Runs with PBEsol in Quantum ESPRESSO 7.5 are used to find the biaxial strain in the (0001) plane at which AlP (wurtzite) reaches a volume per atom of 19.988 Å³. A deviation of up to 0.030 Å³ is accepted. Calculations are available only at -2.25, -1.5, -0.75 and 0 %.

The search starts at 0 %. The result is 20.430 Å³. A result that is too high calls for a change of setting. The change is chosen because stretching a crystal usually gives it more volume. -0.75 % is taken next. It yields 20.207 Å³. The straight line through the last two points gives -1.49 %. The nearest possible setting is -1.5 %. There the value is 19.985 Å³. The result matches the target of 19.988 Å³ within the tolerance. No further run is needed.